This entry records the search for the biaxial strain in the (001) plane at which the volume per atom of Ni3Pt (Cu3Au type) reaches 12.059 Å³, within 0.007 Å³. Each run is an MEAM calculation performed in LAMMPS 22 Jul 2025. Calculations are available only at the following settings: 0, +0.5, +1 and +1.5 %.

The initial setting is 0 %, and the corresponding result is 11.958 Å³. So far the result is too low. It is known that stretching a crystal usually gives it more volume. The search therefore moves to +1 %, which yields 12.058 Å³. With this result inside the tolerance, the search is complete after two runs.